Task: find the share of S replaced by Te that gave HfSiS (P4/nmm) a density of 8.524 g/cm³, to within 0.040 g/cm³. The calculations were done with PBEsol in GPAW 26.7.0. Runs could be carried out only at 0, 25, 50, 75 and 100 %, so the search was restricted to these settings.

We began at 100 % and obtained 8.839 g/cm³.

With the first run at the end of the available range and its result too high, every remaining candidate lay on one side. We took 50 % next and obtained 8.512 g/cm³. With the result inside the tolerance around the target of 8.524 g/cm³, the search finished after two runs.